Calculations with LDA in VASP 6.6.1 were used to find at which pressure the change in volume per atom of Si2CO6 (C2) came to -7.767 %, within 0.300 %. The settings open to the runs were limited to 2, 4, 6 and 8 GPa.

The starting point was 2 GPa, where the value came out as -2.267 %.

Because the first run had already used an extreme setting and its value was too high, the search could only move in one direction. The next run used 4 GPa, which gave -4.300 %.

The straight line through the two latest points met the target at about 7.4 GPa. At 8 GPa, the nearest available setting, the result was -7.843 %.

Since this lay within the tolerance, the search was complete.